Finding the pressure that gives NbSiC2 (P6_3mc) a chosen change in volume per atom

This search looks for the pressure that gives NbSiC2 (P6_3mc) a change in volume per atom of -7.2 % ± 0.3 %. The runs are made with rVV10 in the unnamed plane-wave code. The available settings are limited to 4, 8, 12 and 16 GPa.

At 12 GPa, the first calculation gives -5.7 %. The value is above the target. With one point the direction is unknown. A second run at 16 GPa gives -7.3 %. This meets the target of -7.2 %. The search took two runs. Interpolated between the runs, the setting for exactly -7.2 % is about 15.75 GPa.